We want to find, among 13 crystals that contain titanium, a crystal whose density of states near the Fermi level is 0.67 states/eV per atom, allowing 0.03 states/eV per atom. The density of states near the Fermi level is calculated for one candidate after another with PBE in GPAW. From earlier calculations we already know the mean nearest-neighbour distance of every candidate. They are collected here.

| candidate | mean nearest-neighbour distance (Å) |
|---|---|
| LaTiO3 (P3m1) | 2.171 |
| ZrTiN2 (R-3m) | 2.192 |
| TiMoC (I-4m2) | 2.048 |
| TiTaAlC (R3m) | 2.325 |
| TiNi (P4/nmm) | 2.505 |
| TiTa3Si4 (Pm-3m) | 2.572 |
| TiFeCoNi (P4mm) | 2.480 |
| TiCu2Ir (F-43m) | 2.617 |
| ZrTi2Nb2N5 (Cm) | 2.134 |
| TiMoSi2 (Pmc2_1) | 2.499 |
| Ti2Mo (P-3m1) | 2.699 |
| Zr3Ti3In2C2 (P-4m2) | 2.369 |
| TiAl4W (F222) | 2.689 |

Among crystals that contain titanium, a larger mean nearest-neighbour distance has mostly gone with a higher density of states near the Fermi level in earlier results. We use this to decide which candidate to try.

For TiTaAlC, the first candidate, the density of states near the Fermi level is 0.33 states/eV per atom. The result falls short of the target. Next comes TiTa3Si4, with a larger mean nearest-neighbour distance of 2.572 Å, and it gives 0.61 states/eV per atom. If we draw a straight line through the last two results, the target falls at a mean nearest-neighbour distance of roughly 2.625 Å. The closest candidate left is TiCu2Ir, at 2.617 Å, which yields 0.67 states/eV per atom. This crystal satisfies the requirement, and we can stop after three runs.